**Finding a crystal with a target minimum direct gap among crystals that contain boron**

To find a minimum direct gap of 8.712 eV, within 0.300 eV, among 12 crystals that contain boron, I ran PBEsol calculations in GPAW for one candidate after another. The table below gives the volume per atom of the candidates, taken from earlier calculations.

```
candidate  structure  volume per atom (Å³)
GaIn2BAs4        I-4                  22.4
B2O3          Cmc2_1                   7.5
BPO4             I-4                  10.7
B2O3          P3_121                   9.1
B2SbAs         P-4m2                  15.6
B3SbAsP         P3m1                  14.3
AlBN2            R3m                   8.2
B2PN              Cm                   8.5
AlInBAs3        Imm2                  21.1
Sc3BN4            Pm                  11.9
AlB2As3         Imm2                  16.4
InBSbP          P3m1                  21.4
```

Earlier results for crystals that contain boron show that those with a larger volume per atom mostly have a smaller minimum direct gap, and this is used to guide the choice of candidates. Starting with AlInBAs3, the result is 0.187 eV. Too low, so B2O3 (Cmc2_1) was next, as its volume per atom of 7.5 Å³ is smaller. The result was 8.747 eV. With this result, the crystal sought has been found, after two runs.